# Finding the biaxial strain in the (0001) plane that gives Sn2SeS3 (P3m1) the wanted band gap

I want to find the biaxial strain in the (0001) plane at which the band gap of Sn2SeS3 (P3m1) reaches 1.197 eV, within 0.008 eV, using HSE06@PBE calculations in GPAW 26.7.0. The structures are not relaxed at this level. I took them from a PBE+D3(BJ) relaxation done beforehand. I can only run the calculations at -0.75, 0, +0.75 and +1.5 %.

First setting tried: +1.5 %. Result: 1.285 eV.

My starting point was already at the end of the range, and the result there was too high. That leaves only one direction to go, so the next run was 0 %, which gave 1.194 eV.

Good enough: the result is within tolerance, and I made two runs in total.

Between the runs, an interpolation puts exactly 1.197 eV at about +0.049 %.